At which share of Ga replaced by In does the density of AlGa5N6 (P31m) reach 6.431 g/cm³? We allow a tolerance of 0.040 g/cm³ and find the answer with PBEsol calculations in VASP 6.6.1. It helps to know from the start that runs are possible only at 0, 20, 60, 80 and 100 % and at no setting in between.

We begin at 20 %. This first run gives 5.919 g/cm³.

The value is below the target. With only one result, we do not yet know which direction raises it, so we try 80 % next and get 6.437 g/cm³.

This is within the tolerance, so we stop. In total the search needed two runs.

To hit 6.431 g/cm³ exactly, we would need a setting of about 79.3 %, as an interpolation between the runs shows.